At which pressure does the band gap of YSc2Al3O9 (Cmmm) reach 3.940 eV, within 0.005 eV? Calculations with GLLB-SC in GPAW 26.7.0 are used to answer this question. Relaxation of the crystal structures preceded these calculations and was carried out with PBE. Calculations are available only at the following settings: 0, 2, 4 and 6 GPa.

Starting at 0 GPa gives a value of 3.903 eV. Since the first run already used an extreme setting and its result came out too low, there was no choice about the direction of the next step. That step was 4 GPa, with a result of 3.970 eV.

A straight line through the last two runs reaches the target at about 2.2 GPa. The nearest available setting is 2 GPa, which gives 3.938 eV. The value is acceptably close to 3.940 eV, and no further runs are required.